Goal: find the pressure at which the minimum direct gap of AgBr (rock salt) reaches 3.021 eV, within 0.010 eV. We run rSCAN calculations in Quantum ESPRESSO 7.5. We take structures that were relaxed beforehand with r2SCAN, not with the method of these calculations. The setup allows runs at 0, 1, 2 and 4 GPa and at no other settings.

We begin with 2 GPa, which yields 3.168 eV. Too high so far, and the direction is unclear from a single run. We add a run at 0 GPa: 3.019 eV. We stop at 0 GPa, where the value of 3.019 eV meets the target. The search uses two runs. An interpolation between the runs puts an exact 3.021 eV near 0.03 GPa.